We looked for the strain along [001] under uniaxial stress at which the density of Mn2FeGe (Ama2) comes to 8.510 g/cm³, give or take 0.006 g/cm³. All runs were done with SevenNet-0 in SevenNet. We only have calculations at -4.5, -3, -1.5 and 0 %, so those are the settings to choose from.

At 0 %, the first result is 8.388 g/cm³. The value so far is too low. Since stretching a crystal usually lowers its density, the next setting to try is -1.5 %, which gives 8.421 g/cm³.

Going by a straight line through the last two runs, the target should be at about -5.5 %. Running at the nearest setting, -4.5 %, gives 8.514 g/cm³. That is within the tolerance, so the search stops here.